At which biaxial strain in the (111) plane does the magnetocrystalline anisotropy energy of Ni3Pt (Cu3Au type) reach 0.036 meV/atom, within 0.010 meV/atom? Calculations with WC in GPAW answer this. The geometries are those obtained by relaxing each crystal with PBEsol. Runs can only be done at -1, 0, +1 and +2 %. Nothing in between is available.

Starting at -1 %, the calculation returns -0.042 meV/atom.
Run 1 was at an end of the available range. The value was too low. The search continues on the one remaining side. Setting +1 % gives 0.063 meV/atom.
The target lies between the results at -1 % and +1 %, so the next run is at 0 %, between them. It gives 0.000 meV/atom.
The target lies between the results for 0 % and +1 %, two neighbouring settings, but neither result is within the tolerance. The closest is +1 %, with 0.063 meV/atom. A straight line between the two results reaches 0.036 meV/atom at about +0.6 %.